We have 12 crystals that contain nitrogen and want one with an effective electron mass of 0.51 mₑ, give or take 0.01 mₑ. Each candidate gets its own TASK calculation in VASP 6.6.1. All calculations start from crystal structures that HSE06 has already relaxed. The following table collects the band gap of each candidate, as known from earlier calculations.

| candidate | band gap (eV) |
|---|---|
| Sn3N4 (P6_3/m) | 1.3 |
| ZnAlNO (Pmc2_1) | 3.3 |
| YScAlInN4 (P2/m) | 2.4 |
| YSc2InN4 (P2/m) | 1.7 |
| AlBN2 (R3m) | 4.4 |
| MgAlNO (Pmc2_1) | 4.7 |
| Si3Ge3N8 (C2) | 4.4 |
| Si2N2O (Cmc2_1) | 7.4 |
| AlCdNO (Pmc2_1) | 1.9 |
| InBN2 (R3m) | 1.6 |
| HfGeN2O (Cc) | 5.0 |
| GaBN2 (R3m) | 3.9 |

In earlier results for crystals that contain nitrogen, candidates whose band gap is larger mostly have an effective electron mass that is larger. This guides which one the search tries. YSc2InN4 goes first, with an effective electron mass of 0.36 mₑ. Since the value lies below the target, we choose YScAlInN4 for its larger band gap, 2.4 eV. Its result is 0.51 mₑ. This is the crystal the search is after, found after two runs.